Using EAM in LAMMPS 22 Jul 2025, the density of Zr2Al (I4/mcm) is calculated at several values of the biaxial strain in the (001) plane until it comes to 5.380 g/cm³, within 0.006 g/cm³. The available settings are -0.8, 0, +0.8 and +1.6 %. Runs at other values are not possible.

Starting at 0 %, the value comes out as 5.427 g/cm³. Current value: too high. Because stretching a crystal usually lowers its density, the search moves toward +1.6 %. Result: 5.367 g/cm³. Since the results at 0 % and +1.6 % bracket the target, we try +0.8 %, which lies in between, and get 5.398 g/cm³. Since +0.8 % and +1.6 % are adjacent settings and the target 5.380 g/cm³ lies between their results, the search cannot go further. Neither result is within the tolerance. The closer is +1.6 %, giving 5.367 g/cm³. A linear estimate between the two places the target at roughly +1.26 %.